Which of the films that contain indium reaches the wanted electron affinity

This section follows a search through 13 films that contain indium for an electron affinity of 3.751 eV, with a tolerance of 0.070 eV, where each candidate was calculated in turn with HSE06 in VASP. Before these calculations, all structures were relaxed with PBEsol. The following table gathers the band gap of the candidates, taken from earlier calculations.

| candidate | crystal structure | film | band gap (eV) |
|---|---|---|---|
| Ga3In3SbAs5(100) | – | 12 Å, Sb at the surface | 1.659 |
| In2CS(11-20) | P3m1 | 7.6 Å | 1.177 |
| GaIn2As3(100) | I-4m2 | 8.4 Å | 1.564 |
| InTe(010) | C2/m | 4.4 Å | 1.297 |
| Al2Ga2InP5(100) | I-4m2 | 3.9 Å | 2.450 |
| La2ScInO6(010) | P2_1/c | 8.5 Å | 4.062 |
| Sc5Al3In2N10(11-20) | – | 8 Å, In at the surface | 1.205 |
| InAs(110) | – | 11 Å, As at the surface | 1.312 |
| InTlS2(11-20) | R-3m | 3.8 Å | 2.623 |
| Ga4InAs5(100) | I-4 | 13.7 Å | 1.281 |
| YScInN3(001) | – | 10 Å, Y at the surface | 1.315 |
| In3Sb2As(100) | I-4m2 | 6.8 Å | 0.692 |
| GaInSbAs(11-20) | P3m1 | 4.3 Å | 2.156 |

Earlier results for films that contain indium show that those with a larger band gap mostly have a smaller electron affinity, and this guided the choice of candidates.

The first candidate is Al2Ga2InP5(100), whose electron affinity comes out as 3.470 eV. Being too low, the result leads to GaInSbAs(11-20), a candidate with a smaller band gap of 2.156 eV. Its calculation gives 3.445 eV. The value for GaInSbAs(11-20) runs counter to the rule of thumb and moves away from the target, so the band gap alone does not settle the matter, and the search continues. To raise the value, the search moves to a smaller band gap and takes Ga3In3SbAs5(100) (1.659 eV), which gives 3.596 eV. The two most recent results, joined by a straight line, point to a band gap near 1.149 eV, and In2CS(11-20), with 1.177 eV the closest of those left, gives 4.096 eV. A linear estimate based on the last two results suggests a band gap of about 1.510 eV. The nearest remaining candidate is GaIn2As3(100), at 1.564 eV, with a result of 3.693 eV. This is the crystal the search was looking for, so no further candidates were examined.